We determine the pressure at which CaInH2N (P-6m2) has a mean nearest-neighbour distance of 2.1876 Å. The tolerance is 0.0020 Å. Calculations use rev-vdW-DF2 as implemented in VASP. Calculations are available only at 0, 1, 2 and 3 GPa.

Our first run uses 0 GPa and returns 2.2019 Å.

The result to date is too high. The next step follows from the fact that pressure usually brings the atoms closer together. Setting 1 GPa gives 2.1887 Å. The target is met at 1 GPa, with 2.1887 Å. The search used two runs in total.